Using SevenNet-0 in SevenNet, we calculate the mean nearest-neighbour distance of 14 crystals of space group Cmcm one after the other until one of them comes within 0.04 Å of 2.15 Å. For every candidate we already know the mean atomic mass, as listed below.

```
candidate	mean atomic mass (u)
Pt2W	191
NaLiH4Cl2O2	14
MgSiO3	20
SrRuO3	47
TaPO4	46
VCrO4	28
Al2SnO5	32
MgZr2O5	36
TaSbSe5	100
MgGeO3	29
La3NbO7	57
MgSnO3	38
VAsO4	32
CeNiSi2	64
```

In crystals of space group Cmcm, as earlier results show, the mean nearest-neighbour distance is mostly larger when the mean atomic mass is higher. This served as our guide in the search. First we calculate CeNiSi2 and obtain 2.50 Å. To bring the value down, we take MgSiO3, which has a lower mean atomic mass (20 u). This gives 1.86 Å. The next candidate is chosen with a straight line through the last two results, which meets the target at a mean atomic mass of about 40 u. This is closest to MgSnO3 (38 u), which gives 2.09 Å. A linear estimate from the last two results gives a mean atomic mass of about 43 u. The closest remaining candidate is TaPO4, at 46 u. It gives 1.64 Å. The result for TaPO4 moved away from the target, against the rule of thumb, so the mean atomic mass is not all that counts. We continue the search. Since the value is too low, the next choice is La3NbO7, with a higher mean atomic mass of 57 u. Its result is 2.18 Å. The search stops at La3NbO7, whose result of 2.18 Å meets the target. It took five runs in all.